### Finding the biaxial strain in the (0001) plane that gives Ga7InTe3Se5 (P3m1) a chosen density

This page records a search for the biaxial strain in the (0001) plane at which the density of Ga7InTe3Se5 (P3m1) comes to 4.97 g/cm³, with a tolerance of 0.02 g/cm³. All runs use HSE06+D3 in VASP. We can run calculations at -3, -1.5, 0, +1.5 and +3 % and at no other settings.

Starting at 0 %, the result is 5.17 g/cm³.

So far the result is too high, and we know that stretching a crystal usually lowers its density. That points to +3 % as the next setting. It gives 4.96 g/cm³. That is close enough to the target of 4.97 g/cm³, and the search stops after two runs.